**Picking from crystals that contain scandium by mean nearest-neighbour distance**

Among 11 crystals that contain scandium I want to find one with a mean nearest-neighbour distance of 2.9326 Å, within 0.0200 Å. The mean nearest-neighbour distance is computed with PET-OMat-S in UPET 0.3.1 for one candidate after another. Each candidate comes with a known mean atomic mass, given in this table.

| candidate | structure | mean atomic mass (u) |
|---|---|---|
| ScAl2InN4 | R-3m | 34 |
| YSc4N5 | Immm | 34 |
| ScTaGe2S6 | Fm-3m | 56 |
| ScBiO3 | P3m1 | 60 |
| Mg3ScAg4 | Im-3m | 69 |
| YSc2Ga2N5 | R3m | 39 |
| ScCrGe2 | Cmcm | 61 |
| ScZrMnCo | P4mm | 63 |
| Sc2SiGeO7 | Cm | 28 |
| Sc4AlIn2N7 | Imm2 | 38 |
| Ca2ScTaO6 | P4/mmm | 40 |

Earlier results tell me that, for crystals that contain scandium, the mean nearest-neighbour distance mostly follows the mean atomic mass. This guides which candidate I try next.

The first candidate is ScCrGe2. It gives 2.4714 Å.

Since the value lies below the target, I choose a crystal with a higher mean atomic mass. This is Mg3ScAg4 (69 u), which gives 2.9262 Å.

That is within the tolerance, so this is the crystal I was looking for.